Calculations with PBEsol in GPAW 26.7.0 are used to find the biaxial strain in its plane at which the mean nearest-neighbour distance of WMo2S6 (single layer) comes to 2.4021 Å, within 0.0008 Å. Calculations can be carried out only at the following settings: 0, +0.8, +1.6 and +2.4 %.

A first run was made at +2.4 %, giving 2.4080 Å.

The result so far is too high. Given that stretching a crystal usually moves its atoms apart, the appropriate next setting is +1.6 %, and the value obtained with it is 2.4026 Å.

The tolerance is met, so the search is ended here.